In this example we ask at which strain along [010] under uniaxial stress the mean nearest-neighbour distance of Ga3In5Te3Se5 (Cm) reaches 2.576 Å, within 0.001 Å. We answer the question with calculations using LDA in CP2K 2026.2. The calculations can be carried out only at the following settings: -3, -2, -1 and 0 %.

We begin at -3 % and obtain 2.573 Å. Our result is too low, and we use what is known to decide the next step. As stretching a crystal usually moves its atoms apart, the appropriate setting is -2 %. With it we obtain 2.576 Å. With this result the target is met within the tolerance. In total the search required two runs.